The density of TaV4WC6 (P-6) is to reach 9.37 g/cm³, within 0.02 g/cm³, by a suitable choice of biaxial strain in the (0001) plane. Calculations with PBEsol in VASP 6.6.1 find it. Only the settings -1.6, -0.8, 0, +0.8 and +1.6 % can be used for runs.

At 0 %, the first run gives 9.16 g/cm³.

Because stretching a crystal usually lowers its density, a result that is too low calls for −0.8 % next. It gives 9.27 g/cm³.

The last two runs, joined by a straight line, meet the target at about −1.53 %. At −1.6 %, the nearest setting, the result is 9.38 g/cm³.

This matches 9.37 g/cm³ within the tolerance, which ends the search.